Finding a crystal with a given density among crystals of space group P-3m1 that contain nitrogen

Below, 10 crystals of space group P-3m1 that contain nitrogen are examined one at a time until one has a density within 0.30 g/cm³ of 7.51 g/cm³. Each density is calculated with WC in SIESTA 5.4.2. The mean atomic mass of each candidate is already known and is listed below.

\begin{tabular}{lr}
\hline
candidate & mean atomic mass (u) \\
\hline
Hf6CN5 & 96.08 \\
Hf4Sn2CN & 122.17 \\
Zr2TiN3 & 45.39 \\
Hf3TiNb2N6 & 71.10 \\
Mn4Sn2CN & 60.40 \\
TaNbN2 & 75.47 \\
Ti2MoN3 & 38.95 \\
TaWN2 & 98.20 \\
Ti6CN5 & 30.77 \\
NbMoN2 & 54.22 \\
\hline
\end{tabular}

Among crystals of space group P-3m1 that contain nitrogen, a higher mean atomic mass has mostly gone with a higher density in earlier results. We use this to pick the next candidate.

The search begins with Hf6CN5, and the result is 13.76 g/cm³. Since the result exceeds the target, the next choice is Zr2TiN3, whose mean atomic mass of 45.39 u is lower. It yields 6.80 g/cm³. A straight line through the last two results puts the target at a mean atomic mass of about 50.56 u. Of the remaining candidates, NbMoN2 comes nearest (54.22 u), and it gives 8.76 g/cm³. The search ends here without a match. Judging by the results so far and the rule that guided the search, the crystal we are looking for should have a mean atomic mass between 45.39 u and 54.22 u, but none of the candidates not yet computed falls in that range. The closest result came from Zr2TiN3, at 6.80 g/cm³.